Which of 9 crystals of four elements has a density of states near the Fermi level of 0.133 states/eV per atom, within 0.020 states/eV per atom? We calculate the density of states near the Fermi level one candidate at a time with PBE+D3(BJ) in Quantum ESPRESSO 7.5. For every candidate, the mean atomic mass is known in advance. Here they are:

| candidate | mean atomic mass (u) |
|---|---|
| GaSbTeSe2 (Cm) | 95.41 |
| CdGe2SnTe2 (R3m) | 105.26 |
| InAuAsBr (P3m1) | 116.65 |
| GaCuSb2S5 (P3m1) | 59.68 |
| AgBiNF (P3m1) | 87.46 |
| AlB3AsN3 (Pmm2) | 22.04 |
| InB3AsN3 (Pmm2) | 33.02 |
| GaB3AsN3 (Pmm2) | 27.39 |
| InB3PN3 (P3m1) | 27.53 |

In earlier results for crystals of four elements, the ones whose mean atomic mass is higher mostly have a density of states near the Fermi level that is higher, so the mean atomic mass is a useful guide here.

Our first calculation is for AlB3AsN3 and gives 0.105 states/eV per atom. Too low a value calls for a higher mean atomic mass. The candidate InB3PN3, with 27.53 u, is calculated next and gives 0.266 states/eV per atom. The value lies above the target, and GaB3AsN3, whose mean atomic mass of 27.39 u is lower, is tried next. The result is 0.165 states/eV per atom. The search stops here without a match. Going by the results so far and the rule that guided the search, the crystal we are after should have a mean atomic mass between 22.04 u and 27.39 u, but none of the candidates not yet tried falls in that range. The closest result came from AlB3AsN3, at 0.105 states/eV per atom. This took three runs in total.